We want to find the biaxial strain in the (001) plane that brings the maximum atomic spin moment of Al7Co2Cu3Ru2 (P4mm) to 0.416 μB, give or take 0.005 μB, using PBE in GPAW. Runs can be done at 0, +0.8, +1.6 and +2.4 %, but not at any setting in between or beyond.

At 0 %, the first result is 0.308 μB. The value from the first run, taken at one end of the settings, is too low. Settings on one side are all that is left to try. Next comes +1.6 %, giving 0.391 μB. A straight line through the last two runs reaches the target at about +2.08 %. The nearest available setting is +2.4 %, which gives 0.417 μB. That meets the target: at +2.4 % the result is 0.417 μB, after three runs in total.

Here is the full list of runs, kept in the order in which we made them.

\begin{tabular}{lr}
\hline
strain (\%) & max. spin moment of an atom (μB) \\
\hline
0 & 0.308 \\
1.6 & 0.391 \\
2.4 & 0.417 \\
\hline
\end{tabular}